## Screening crystals that contain titanium by static permittivity

Here the task is to find, among 10 crystals that contain titanium, a crystal with a static permittivity of 53.70, within 3.00. The static permittivity is calculated in the unnamed plane-wave code with r2SCAN+D3(BJ)-ATM, candidate by candidate. Previous calculations provide the minimum direct gap for all candidates.

```
candidate          minimum direct gap (eV)
TiO2 (Fd-3m)                          3.80
BaTiO3 (R3m)                          3.17
Ba2HfTiO6 (Fm-3m)                     2.91
HfTiO4 (I4_1md)                       2.94
Sr2TiO4 (I4/mmm)                      2.60
CaTiO3 (P4mm)                         3.29
BaSrTi2O6 (R3m)                       2.58
MgTiO3 (P4mm)                         3.71
TiGeO4 (I-4m2)                        3.07
TiSnO4 (I4_1md)                       2.21
```

Earlier results for crystals that contain titanium show that those with a larger minimum direct gap mostly have a lower static permittivity. This relation guides the choice among the candidates.

The first candidate is HfTiO4, whose static permittivity comes out as 183.56. The value exceeds the target, so the search moves to a larger minimum direct gap, taking TiO2 (3.80 eV). Its result is 6.74. A straight line through the last two results suggests a minimum direct gap near 3.57 eV. MgTiO3, at 3.71 eV, is the nearest remaining candidate and yields 12.82. To raise the value, a crystal with a smaller minimum direct gap is needed. CaTiO3, with 3.29 eV, gives 52.77. With this result the search is complete after four runs, and this crystal is the one sought.